# A target ionisation energy among films that contain gallium

Question: which of 9 films that contain gallium has an ionisation energy of 6.214 eV, within 0.100 eV? The ionisation energy is calculated with r2SCAN in VASP, one candidate at a time. Relaxation of the structures was done first, with PBEsol. From earlier calculations, the candidates have the following band gaps:

| candidate | crystal structure | film | band gap (eV) |
|---|---|---|---|
| GaInSbP(11-20) | P3m1 | 6.3 Å | 0.43 |
| Al5Ga2N7(110) | – | 11 Å, Ga at the surface | 2.88 |
| Al4GaAs5(100) | I-4 | 13.5 Å | 0.73 |
| Sc2GaN3(001) | I4/mmm | 6.6 Å | 1.38 |
| LiGaS2(11-20) | P3m1 | 15.2 Å | 1.86 |
| GaN(10-10) | wurtzite | 11.0 Å | 1.97 |
| Al3GaS6(010) | Cm | 5.4 Å | 2.22 |
| GaBSb2(11-20) | R3m | 8.0 Å | 0.44 |
| Y2AlGaN4(010) | Cm | 8.7 Å | 1.79 |

Earlier results for films that contain gallium show that those with a larger band gap mostly have a higher ionisation energy. This guides the choice. Al4GaAs5(100) is calculated first and gives 5.105 eV. The value falls short of the target, so the choice moves to a larger band gap. Y2AlGaN4(010) (1.79 eV) gives 3.641 eV. Y2AlGaN4(010) moved the result away from the target, against the rule of thumb. So band gap is not all that counts. The search continues. Since the value is too low, the next candidate has a larger band gap: Al3GaS6(010), with 2.22 eV. Result: 6.208 eV. With this result the target 6.214 eV is met, and this crystal is the answer.